Which of 9 crystals with the zinc-blende structure has an elastic constant C11 of 47.2 GPa, within 4.0 GPa, is determined with RPBE in VASP, the elastic constant C11 being calculated for one candidate at a time.

The candidates are listed below together with their volume per atom, taken from earlier calculations.

```
candidate,volume per atom (Å³)
AlP,21.23
SnC,16.81
TaGe,25.72
GaP,21.38
GaAs,24.49
SiC,10.63
InSb,37.88
SiGe,22.59
InP,27.22
```

The choice is guided by earlier results for crystals with the zinc-blende structure, in which those with a larger volume per atom mostly have a lower elastic constant C11. For SnC, taken first, the elastic constant C11 is found to be 186.7 GPa. This is too high, so a crystal with a larger volume per atom is taken next: InP, with 27.22 Å³. It gives 81.5 GPa. Too high a value is obtained, so the search moves to a larger volume per atom. For InSb, with 37.88 Å³, the result is 49.2 GPa. With this result, the search is concluded. This crystal meets the target.